**Setting the pressure to match a wanted Fermi velocity for TiAlCu2 (Heusler)**

At what pressure does TiAlCu2 (Heusler) reach a Fermi velocity of 5.166 ×10⁵ m/s, to within 0.010 ×10⁵ m/s? To find out, we run LDA calculations in CP2K 2026.2 at several settings. The set of settings that can be run is fixed to 0, 4, 8 and 16 GPa.

To begin, we calculate at 0 GPa. The result is 5.023 ×10⁵ m/s. With the first run at the end of the range already too low, every remaining candidate lies on one side. The workflow picks 4 GPa and obtains 5.101 ×10⁵ m/s.

Going by a straight line through the two latest results, the target should be at roughly 7.3 GPa. So we take 8 GPa, the nearest available, and obtain 5.170 ×10⁵ m/s. The result falls within the tolerance, which completes the search.